Problem: which of 14 crystals that contain gallium has a minimum direct gap of 1.81 eV, within 0.08 eV? We calculate the minimum direct gap one candidate at a time, with HSE06@PBE in GPAW. The crystal structures were relaxed beforehand with PBE+D3(BJ). We already have the mean atomic mass for each crystal. It is shown in the table.

```
candidate    structure  mean atomic mass (u)
GaIn2Se3            Cm                 89.38
LiGaH4O4          P2/m                 14.47
GaInO2             R3m                 54.14
GaInS2              Pm                 62.17
GaTe             P-6m2                 98.66
Ga3Te2Se          C2/m                 90.56
AlGa5N6          P-6m2                 38.30
Al2GaInN4         Pmm2                 36.82
GaBiCS             R3m                 80.69
Ga2In2TeSe3         Pm                 91.70
Ga6In2TeSe7       P3m1                 83.02
GaB5P2N4            Cm                 20.15
GaAgBr4           C2/m                 82.87
GaB3AsN3          Pmm2                 27.39
```

We can use a trend found in earlier results for crystals that contain gallium. In these crystals, the minimum direct gap is mostly smaller where the mean atomic mass is higher. That guides our choice. Step 1: calculate LiGaH4O4. The result is 5.24 eV. This is too high. So we choose a crystal with a higher mean atomic mass: GaTe, with 98.66 u. It gives 1.05 eV. A straight line through the last two results puts the target at a mean atomic mass of about 83.39 u. Of the remaining crystals, Ga6In2TeSe7 comes nearest, with 83.02 u. It gives 1.01 eV. For Ga6In2TeSe7, the value went the wrong way. So the mean atomic mass does not fully determine the outcome. The search goes on. We are below the target. We therefore move to a lower mean atomic mass. The candidate GaInS2 has 62.17 u and gives 1.80 eV. That is close enough to 1.81 eV. This crystal is our answer.